## Finding the pressure that gives Nb (bcc) a chosen transverse speed of sound

The target is a transverse speed of sound of 1.591 km/s for Nb (bcc), with a tolerance of 0.005 km/s. We vary the pressure and calculate each setting with PET-OMAD-S in UPET 0.3.1. Keep in mind that calculations can be run only at 0, 2, 4, 6 and 8 GPa, so the answer has to be one of these settings.

The first run, at 2 GPa, gives 1.610 km/s. This is too high, and one run does not tell us which way to go, so a second run is made at 0 GPa. It gives 1.589 km/s. That is close enough to the target of 1.591 km/s, and the search stops after two runs. An interpolation between the runs suggests that exactly 1.591 km/s lies at about 0.19 GPa.